The task was to find the strain along [110] under uniaxial stress at which the volume per atom of TaNb3B4 (Pm-3m) reached 12.202 Å³, within 0.010 Å³. This was determined with r2SCAN calculations in VASP. The available runs covered -1.6, -0.8, 0, +0.8 and +1.6 %, and nothing in between or beyond.

The starting point was 0 %. The result was 12.185 Å³. The last result was too low. The next setting, +0.8 %, was chosen on the side indicated by the fact that stretching a crystal usually gives it more volume. It gave 12.233 Å³. Between the neighbouring settings 0 % and +0.8 % the result crossed 12.202 Å³, but no available setting came within the tolerance. The best result was 12.185 Å³, from 0 %. A linear estimate placed the crossing near +0.28 %.